Find the share of Se replaced by S that brings the density of Sc2GeSe4 (I-4m2) to 4.405 g/cm³ within 0.070 g/cm³. Calculations use PBE in CP2K 2026.2. We may carry out runs at 0, 25, 50, 75 and 100 % and at no intermediate or additional settings.

Starting at 0 %, the calculation gives 4.747 g/cm³.

The first run, at the outermost setting, gave a value that is too high. With that, the search can only move in one direction. Next comes 25 %, with a result of 4.376 g/cm³. This is within the tolerance of the target, so the search ends here.